This exercise finds the pressure giving WSeS (R3m) a density of 9.663 g/cm³, within 0.020 g/cm³. All runs are GFN1-xTB calculations in tblite 0.8.0. The calculations can be set up for the following settings and no others: 0, 1, 2 and 3 GPa.

At 0 GPa, the first calculation yields 9.230 g/cm³. It is known that pressure raises the density. The value so far is too low, so the next run uses 1 GPa, with a result of 9.392 g/cm³. A straight line through the last two runs reaches the target at about 2.7 GPa. The nearest available setting is 3 GPa, which gives 9.659 g/cm³. This meets the target of 9.663 g/cm³ within the tolerance, and the search stops.